The density of Se (P3_221) is to be brought to 5.345 g/cm³, within 0.006 g/cm³, by adjusting the biaxial strain in the (10-10) plane. Each run is a PBE+D3(BJ) calculation in VASP. Only the settings -1.6, -0.8, 0, +0.8 and +1.6 % may be used for the runs.

A first run at -0.8 % gives 5.394 g/cm³. The last value was too high, and stretching a crystal usually lowers its density. Accordingly, +0.8 % is tried next and yields 5.334 g/cm³. The target lies between the results at -0.8 % and +0.8 %, so the next run is at 0 %, between them. It gives 5.365 g/cm³. The target of 5.345 g/cm³ lies between the results for 0 % and +0.8 %, which are neighbouring settings, but neither falls within the tolerance. The closer of the two is +0.8 %, at 5.334 g/cm³. A linear interpolation between them reaches the target at about +0.52 %.